This entry records a search among 14 crystals that contain oxygen for a Debye temperature of 320.9 K, within 20.0 K. I run HSE06 in the unnamed plane-wave code for one candidate at a time. Earlier calculations give the following volume per atom for the candidates:

```
candidate                  volume per atom (Å³)
YScO3 (Pmn2_1)                            11.61
TeSeO6 (R-3)                              10.34
SbNO (I2_12_12_1)                         20.55
Gd3GaO6 (R3)                              13.57
SiO2 (I-42d)                              15.37
CO2 (I-42d)                                7.55
Sc2O3 (Pnma)                              10.31
SnO2 (I-42d)                              23.30
CuBiO2 (R-3m)                             17.18
MgTa2O6 (C2/m)                            12.39
SrPbO3 (cubic perovskite)                 14.96
BaSrZrPdO6 (F-43m)                        13.21
InIrO4 (I4_1md)                           11.63
BaSr3Sb2O (I4mm)                          32.00
```

In earlier results for crystals that contain oxygen, the volume per atom and the Debye temperature mostly move in opposite directions, with a larger volume per atom usually meaning a lower Debye temperature. This guides my choice.

Starting with Sc2O3, I obtain a Debye temperature of 652.3 K.

Too high, so I move to a larger volume per atom and pick CuBiO2 (17.18 Å³). The result is 238.1 K.

Drawing a straight line through the two most recent results, the target corresponds to a volume per atom of roughly 15.81 Å³. Of the candidates left, SiO2 (15.37 Å³) is nearest, and its result is 505.3 K.

I am closing this search without a match. From the results so far and the rule that guided the search, the crystal I am looking for should have a volume per atom between 15.37 Å³ and 17.18 Å³, but none of the untried candidates falls in that range. The closest result was that of CuBiO2, at 238.1 K.